Choosing among crystals of space group Cmmm to match a set mean nearest-neighbour distance

The aim is to find a crystal among 10 crystals of space group Cmmm whose mean nearest-neighbour distance is 2.53 Å, accurate to 0.03 Å. Candidates are run one at a time with MACE-MPA-0 in MACE.

For every candidate, the mean atomic mass is known in advance and is listed below.

| candidate | mean atomic mass (u) |
|---|---|
| LaGaInPd | 107.47 |
| Ru3WO8 | 51.25 |
| ZrHfO4 | 55.62 |
| VInO4 | 38.29 |
| BaCu3O4 | 49.00 |
| MnFeNi6 | 57.87 |
| Sr3HfTa2O9 | 63.15 |
| K3TaSb2O9 | 45.72 |
| SiGe3O8 | 31.16 |
| NbW7 | 172.47 |

For crystals of space group Cmmm, previous results suggest that the mean nearest-neighbour distance is usually larger when the mean atomic mass is higher. This steers the search.

We start with ZrHfO4, which gives 2.10 Å.

This is below the target, so we move to a crystal with a higher mean atomic mass, namely LaGaInPd (107.47 u), which gives 2.78 Å.

Too high, then, so we look for a lower mean atomic mass and pick Sr3HfTa2O9 (63.15 u). The result is 2.20 Å.

The search has ended without a match. Going by the results so far and the rule that guided the search, the crystal we are after should have a mean atomic mass between 63.15 u and 107.47 u, but none of the untried candidates falls in that range. The nearest result was for LaGaInPd, at 2.78 Å.